We searched for the pressure that brings the volume per atom of SrSnO3 (cubic perovskite) to 12.33 Å³ within 0.05 Å³, using PBEsol in Quantum ESPRESSO 7.5. No setting other than 0, 4, 8 and 16 GPa can be run.

Starting at 0 GPa, we obtain 13.39 Å³. So far the result is too high, and pressure lowers the volume per atom. The search therefore moves to 4 GPa, with 13.07 Å³.

A straight line through the last two runs reaches the target near 13.2 GPa. The nearest available setting, 16 GPa, gives 12.32 Å³. That matches 12.33 Å³ within tolerance, so the search stops here, after three runs.